## Tuning the lattice parameter a of CdHg4Te3Se2 (C2/m) by pressure

This search finds the pressure that brings the lattice parameter a of CdHg4Te3Se2 (C2/m) to 13.72 Å, with a tolerance of 0.02 Å. All runs were done with PET-MAD-S 1.6 in UPET. Only the settings 0, 1.5, 3 and 6 GPa can be used here, so any value in between has to be judged from these runs.

At 6 GPa, the result is 13.53 Å. At this point the result is too low. It is known that pressure usually shortens the lattice parameters. Following that, the next run uses 1.5 GPa, and the value there is 13.81 Å. From a linear estimate through the last two points, the target should be reached at roughly 2.9 GPa. Running at the nearest setting, 3 GPa, gives 13.71 Å. This is acceptably close to the target of 13.72 Å, so the search is complete.

Below is the complete list of runs, kept in the order in which they were done.

| pressure (GPa) | a (Å) |
|---|---|
| 6 | 13.53 |
| 1.5 | 13.81 |
| 3 | 13.71 |